Among 12 films that contain germanium, one with a work function of 4.94 eV ± 0.04 eV is to be found. PBEsol calculations in GPAW 26.7.0 are made for one candidate at a time.

The mean nearest-neighbour distance of each candidate, known from earlier calculations, is listed in the table below.

| candidate | crystal structure | film | mean nearest-neighbour distance (Å) |
|---|---|---|---|
| RhGe(100) | Pnma | 11.3 Å | 2.45 |
| NiPd2RuGe2(100) | P4/nmm | 3.6 Å | 2.45 |
| SiGe2C(100) | Pmn2_1 | 9.3 Å | 2.04 |
| TiTaSi2Ge2(110) | F222 | 8.5 Å | 2.54 |
| ZrSiGe(001) | C2/c | 6.8 Å | 2.62 |
| Ge3Sn3Se4O8(010) | – | 7 Å, Se at the surface | 2.02 |
| Ti2SiGe3(001) | P2/c | 4.3 Å | 2.54 |
| NbWSi2Ge2(100) | C2/m | 12.2 Å | 2.60 |
| CoPdGe(100) | P4/nmm | 3.6 Å | 2.41 |
| Ti5Al2Ge8(010) | – | 11 Å, Al at the surface | 2.59 |
| NiPtGe2(100) | Pmn2_1 | 7.2 Å | 2.38 |
| Zr2SiGe(100) | Pmn2_1 | 3.8 Å | 2.60 |

For films that contain germanium, earlier results indicate that the work function is mostly smaller when the mean nearest-neighbour distance is larger. This trend was applied when selecting candidates. ZrSiGe(001) is calculated first, and its work function comes out as 3.66 eV. With the result below the target, SiGe2C(100) is calculated next, as its mean nearest-neighbour distance of 2.04 Å is smaller. This yields 4.53 eV. Too low a value is found, so the search moves to a smaller mean nearest-neighbour distance. For Ge3Sn3Se4O8(010), with 2.02 Å, 4.96 eV is obtained. The search is complete at this point. The crystal sought is this one, found after three runs.